Among 11 crystals that contain palladium, the aim is to find one whose product of resistivity and mean free path is 5.77 ×10⁻¹⁶ Ω m², within 0.10 ×10⁻¹⁶ Ω m². Each candidate is calculated in turn with PBE using VASP 6.6.1. Earlier calculations give the Fermi velocity of each candidate, as listed below.

```json
[
  {"candidate": "Co2PdPt", "structure": "Cmmm", "mean Fermi velocity (×10⁵ m/s)": 3.147},
  {"candidate": "NiPd", "structure": "NiAs type", "mean Fermi velocity (×10⁵ m/s)": 2.173},
  {"candidate": "Al2Pd", "structure": "antifluorite", "mean Fermi velocity (×10⁵ m/s)": 10.520},
  {"candidate": "FePdPt", "structure": "P3m1", "mean Fermi velocity (×10⁵ m/s)": 4.531},
  {"candidate": "FeCoPd2", "structure": "I-4m2", "mean Fermi velocity (×10⁵ m/s)": 2.608},
  {"candidate": "Pd3Pt", "structure": "Cu3Au type", "mean Fermi velocity (×10⁵ m/s)": 2.636},
  {"candidate": "CoNiPd", "structure": "P3m1", "mean Fermi velocity (×10⁵ m/s)": 2.916},
  {"candidate": "CoNiPd2", "structure": "Cmmm", "mean Fermi velocity (×10⁵ m/s)": 2.433},
  {"candidate": "CaPd", "structure": "CsCl type", "mean Fermi velocity (×10⁵ m/s)": 6.523},
  {"candidate": "CoCuPd", "structure": "P3m1", "mean Fermi velocity (×10⁵ m/s)": 3.080},
  {"candidate": "CoNiPd2", "structure": "Pmm2", "mean Fermi velocity (×10⁵ m/s)": 2.804}
]
```

Among crystals that contain palladium, a higher Fermi velocity has mostly gone with a larger product of resistivity and mean free path in earlier results, and the search uses this as a guide. The first candidate is CoNiPd2 (Pmm2), with a product of resistivity and mean free path of 7.66 ×10⁻¹⁶ Ω m². Since the value is too high, the search turns to a lower Fermi velocity, choosing NiPd (2.173 ×10⁵ m/s). It gives 5.83 ×10⁻¹⁶ Ω m². Since the value is within the tolerance, this crystal is the answer, and no further crystals need to be checked.